## Which of the films that contain vanadium has the wanted surface energy

Here the question is which of 9 films that contain vanadium gives a surface energy of 1.86 J/m². A deviation of 0.08 J/m² is allowed. The surface energy is calculated candidate by candidate, using r2SCAN+D3(BJ)-ATM in the unnamed code.

The table below shows the mean nearest-neighbour distance for each candidate. These values come from earlier calculations.

| candidate | crystal structure | film | mean nearest-neighbour distance (Å) |
|---|---|---|---|
| VB2(10-11) | P6/mmm | 7.8 Å | 1.87 |
| ScVO4(001) | I4_1/a | 13.2 Å | 1.79 |
| NbVO5(010) | Cm | 9.2 Å | 1.73 |
| Mg4VO5(001) | I4/m | 8.5 Å | 2.08 |
| VGe2(11-20) | P6_222 | 8.7 Å | 2.52 |
| V8Au(101) | I4/mmm | 11.6 Å | 2.46 |
| V5S4(101) | I4/m | 11.8 Å | 2.31 |
| VO2(110) | P4_2/mnm | 6.4 Å | 1.80 |
| BiVO4(101) | I4_1/a | 4.7 Å | 1.77 |

Earlier results cover films that contain vanadium. In them, the surface energy is mostly higher where the mean nearest-neighbour distance is larger. This helps decide which candidate to try. First comes Mg4VO5(001). Its result is 1.34 J/m². The value is too low. The next crystal, V8Au(101), has a larger mean nearest-neighbour distance: 2.46 Å. It gives 2.98 J/m². This lies above the target. A smaller mean nearest-neighbour distance should help. V5S4(101) is taken next, with a mean nearest-neighbour distance of 2.31 Å. The result is 1.91 J/m². This crystal meets the target of 1.86 J/m². The search is complete.